One by one, 10 crystals that contain boron are calculated with LDA in GPAW 26.7.0, with the goal of finding a minimum direct gap of 0.88 eV within 0.20 eV. As a starting point, the following table gives the formation energy of each candidate, taken from earlier calculations.

| candidate | structure | formation energy (eV/atom) |
|---|---|---|
| BPO4 | I-4 | −2.61 |
| GaB2SbAs2 | P3m1 | 0.17 |
| AlBN2 | P3m1 | −1.24 |
| GaBPN | P3m1 | −0.54 |
| AlBP2 | P-4m2 | −0.27 |
| Mg3BN3 | P4/mmm | −1.06 |
| B4SbAsP2 | Pmm2 | −0.07 |
| AlB3P4 | P-43m | −0.23 |
| BN | Fmm2 | −1.51 |
| GaB2P3 | I-4m2 | −0.23 |

Earlier results give a useful pointer here: among crystals that contain boron, those with a higher formation energy tend, in most cases, to have a smaller minimum direct gap.

We begin with AlBN2, for which the calculation gives 5.32 eV.

This is too high, so a crystal with a higher formation energy is chosen next: GaB2SbAs2, with a formation energy of 0.17 eV/atom. It gives 0.17 eV.

The last two results, joined by a straight line, point to a formation energy of about −0.02 eV/atom. We take B4SbAsP2, whose formation energy of −0.07 eV/atom is closest, and obtain 0.83 eV.

This crystal is therefore the one being looked for, and the search stops.